This search determined the share of Si replaced by Ge at which the density of Mg2Si (antifluorite) equalled 2.9 g/cm³ within 0.1 g/cm³, using PET-OMAD-S in UPET. Only the settings 0, 25, 50, 75 and 100 % were open to calculation.

The search began at 25 %, where the calculation gave 2.3 g/cm³.

The result was too low, and by itself it could not show the direction to take. A run at 0 % followed and gave 2.0 g/cm³.

The straight line through the two most recent results crossed the target near 75 %. At 75 %, the nearest available setting, the result was 2.9 g/cm³.

With this value inside the tolerance, the search was complete after three runs.

The runs described above are listed below in the order in which they were made.

```
share replaced (%),density (g/cm³)
25,2.3
0,2.0
75,2.9
```